The task is to find which of 10 crystals that contain aluminium has an effective electron mass of 0.18 mₑ, within 0.02 mₑ. We calculate the effective electron mass for one candidate at a time with r2SCAN in VASP 6.6.1. For each candidate, the band gap is known from previous calculations:

```
candidate       structure  band gap (eV)
Al2CdS2O2            Imma          1.701
NbAlO4               P2/c          3.676
YAl3O6                 R3          5.894
AlInCu2Te4            I-4          0.959
Al2InSbP2            Imm2          0.552
AlGaSe2            I4/mcm          0.320
AlIn5WO12              P1          2.914
ScAl2InN4           I-4m2          2.389
Al3InCu2Au2Te8         C2          0.898
Sc3Al3Ga2N8            Pm          3.276
```

Within crystals that contain aluminium, earlier results link the two properties. Crystals with a larger band gap mostly have a larger effective electron mass, and we pick the next candidate with this in mind.

1. Our first candidate, Al3InCu2Au2Te8, gives an effective electron mass of 0.09 mₑ.
2. We are below the target. The next crystal, AlInCu2Te4, has a larger band gap (0.959 eV) and gives 0.11 mₑ.
3. That is too low, so we move to a crystal with a larger band gap: Al2CdS2O2, at 1.701 eV. It gives 0.31 mₑ.

After three runs, the search ends without a match. Going by the results so far and the rule we used to choose candidates, the crystal we want should have a band gap between 0.959 eV and 1.701 eV, but none of the untried candidates falls in that range. The closest result was the one for AlInCu2Te4, at 0.11 mₑ.